Crystals of space group P4/mmm and their net spin moments per atom: finding a match

We're looking among 10 crystals of space group P4/mmm for one with a net spin moment per atom of 0.477 μB, give or take 0.050 μB. Each candidate is calculated with r2SCAN in VASP, one after the other. Each candidate's density of states near the Fermi level is already known from earlier calculations, and the table shows them.

```
candidate  DOS within 0.2 eV of the Fermi level (states/eV per atom)
Mn2Ni5Pt                                                        0.50
Mn2Pd5Pt                                                        0.81
CrSO6                                                           0.29
Fe4Co5Ni                                                        0.51
HfCrN2                                                          0.31
BaSrCo2O6                                                       0.61
AlCo5Si4                                                        0.14
CaYFe2O5                                                        0.25
HfRuPb2O6                                                       0.24
Al2CoAg                                                         0.23
```

Among crystals of space group P4/mmm, a higher density of states near the Fermi level has mostly gone with a larger net spin moment per atom in earlier results, so we can use the density of states near the Fermi level as a guide.

Let's begin with HfCrN2. Its net spin moment per atom is 0.762 μB. Since that's too high, we look for a lower density of states near the Fermi level. For Al2CoAg the density of states near the Fermi level is 0.23 states/eV per atom, and the result is 0.151 μB. A linear estimate from the last two results points to a density of states near the Fermi level of roughly 0.27 states/eV per atom. So we take CrSO6, whose density of states near the Fermi level is 0.29 states/eV per atom, and get 0.265 μB. Think of it as an interval on the number line, from 0.29 states/eV per atom to 0.31 states/eV per atom. That's where the density of states near the Fermi level ought to be, given the results and the rule behind the search. Every untried candidate lies outside it. The nearest point we actually reached is CrSO6, at 0.265 μB, so the search ends there.